**Finding the biaxial strain in the (111) plane that gives BeO (zinc blende) the wanted density**

Using PBE in VASP, we look for the biaxial strain in the (111) plane at which BeO (zinc blende) reaches a density of 2.903 g/cm³, allowing 0.008 g/cm³ either way. Runs can only be done at the following settings: -1.6, -0.8, 0, +0.8 and +1.6 %.

At 0 %, the first calculation gives 2.960 g/cm³. The value so far is too high. Since stretching a crystal usually lowers its density, the next setting to try is +0.8 %, and it gives 2.920 g/cm³.

That moved in the right direction, just not far enough. The next run is at +1.6 %, with a result of 2.881 g/cm³. The search ends without a match. The target of 2.903 g/cm³ lies between the results for +0.8 % and +1.6 %, which are neighbouring settings, but neither result is within the tolerance. The closest is +0.8 % with 2.920 g/cm³. A straight line between the two results would reach the target at about +1.15 %.